Determination of the biaxial strain in the (001) plane that yields a target mean nearest-neighbour distance in KNa2Sb (Heusler)

This study seeks the biaxial strain in the (001) plane that brings the mean nearest-neighbour distance of KNa2Sb (Heusler) to 3.328 Å, within 0.002 Å, by means of PBEsol calculations with VASP. Calculations could be carried out only at -1.6, -0.8, 0, +0.8 and +1.6 %.

The search starts at +0.8 % and returns 3.339 Å.

The value obtained so far is too high. Since stretching a crystal usually moves its atoms apart, the next run used 0 %, which gave 3.328 Å.

The value thus meets the target of 3.328 Å within the stated tolerance, and the search ends here after two runs.